For V (bcc), a lattice parameter a of 2.9479 Å is wanted, within 0.0020 Å. The pressure that gives it is found from PBE calculations in Quantum ESPRESSO 7.5. Runs are possible only at 0, 2.5, 5, 7.5 and 10 GPa.

The starting point is 0 GPa. There, 2.9969 Å is found. 5 GPa is chosen next. The reason is that the current value is too high and pressure usually shortens the lattice parameters. The run at 5 GPa gives 2.9710 Å. By a linear estimate, about 9.5 GPa is needed. This is rounded to 10 GPa. There, 2.9475 Å is obtained. The target of 2.9479 Å is therefore reached within the tolerance. The search stops here.